Among 9 crystals that contain indium, we want one whose effective hole mass comes to 0.256 mₑ, within 0.006 mₑ. Calculations run one candidate at a time with PBE+D3(BJ) in the unnamed plane-wave code.

The table below lists the minimum direct gap for each candidate, taken from earlier calculations.

| candidate | structure | minimum direct gap (eV) |
|---|---|---|
| GaInSe2 | R3m | 0.34 |
| GaInSe2 | C2/m | 0.85 |
| In8Se7S | Cm | 0.34 |
| InSe | R3m | 0.30 |
| In8TeSe6S | R3m | 0.34 |
| Al2GaIn9Te3Se9 | P31m | 0.52 |
| InS | P6_3/mmc | 0.78 |
| GaInS2 | P6_3mc | 0.97 |
| In2SeS | P-3m1 | 0.55 |

For crystals that contain indium, earlier calculations suggest that the minimum direct gap and the effective hole mass tend to rise together: a larger minimum direct gap mostly means a larger effective hole mass. That guides which candidate to try. Our first calculation is for GaInSe2 (C2/m) and gives 0.265 mₑ. Being too high, this points towards a smaller minimum direct gap. The candidate InS, with a minimum direct gap of 0.78 eV, gives 0.257 mₑ. With that, the crystal we were after is found, after two runs.